The question here is which of 14 crystals that contain palladium has a net spin moment per atom of 1.59 μB, within 0.05 μB. The net spin moment per atom is calculated with PBEsol in Quantum ESPRESSO, for one candidate at a time.

The density of states near the Fermi level of each candidate is already known from earlier calculations and is listed in the following table.

```
candidate	structure	DOS within 0.2 eV of the Fermi level (states/eV per atom)
CoPd	Cmmm	0.96
ZnCo3Ni3Pd	P4mm	1.16
NiPdPt	P3m1	1.53
Co3Pd	P4/mmm	1.12
Fe3PdN	Pm-3m	0.82
CoNi2Pd	P3m1	1.37
Fe3PdPt3	R3	0.86
Ni3Pd2Pt3	P4mm	1.56
Fe2CoPd	Cmcm	0.75
NiPd3	P6_3/mmc	1.86
FeNiPdPt	R3m	0.97
MnInNiPd	F-43m	0.57
Fe4Ni2PdPt	Pmm2	0.74
CoNi3PdPt3	P-4m2	1.17
```

Earlier results for crystals that contain palladium show that those with a higher density of states near the Fermi level mostly have a smaller net spin moment per atom. This guides the choice among the candidates. We begin with Fe3PdPt3, for which the calculation gives 1.46 μB. To raise the result, a crystal with a lower density of states near the Fermi level is chosen, namely Fe2CoPd at 0.75 states/eV per atom, and it yields 1.86 μB. The last two results, read as a straight line, place the target at a density of states near the Fermi level of about 0.82 states/eV per atom. This points to Fe3PdN, the nearest of the remaining candidates at 0.82 states/eV per atom, which gives 1.61 μB. This is the crystal that was sought, and the search ends here.